# Locating the biaxial strain in the (010) plane that yields a desired density for CuAg2Sn (P2_1/m)

This section locates the biaxial strain in the (010) plane at which the calculated density of CuAg2Sn (P2_1/m) equals 9.397 g/cm³, within 0.009 g/cm³. All runs use MACE-MPA-0 in MACE 0.3.16. Runs can be carried out only at -2.25, -1.5, -0.75 and 0 %, with no intermediate settings.

At 0 %, the initial calculation yields 9.271 g/cm³. -1.5 % is chosen next because the value is too low and stretching a crystal usually lowers its density. This run gives 9.393 g/cm³. No further adjustment is required, as this result meets the tolerance.